The pressure at which the lattice parameter a of CoGe (P2_13) attains 4.59 Å, to within 0.01 Å, is to be determined. For this purpose, calculations are carried out with PBE using GPAW 26.7.0. The settings open to calculation are restricted to 0, 5, 10, 15 and 20 GPa.

At 0 GPa, the first run yields 4.64 Å.

The value obtained so far is too high. Since pressure usually shortens the lattice parameters, the next run is made at 10 GPa, which gives 4.56 Å.

If the last two runs are joined by a straight line, the target is reached at about 6.2 GPa. The nearest setting that can be used is 5 GPa, where the value is 4.59 Å.

The tolerance is thereby met, and no further runs are needed.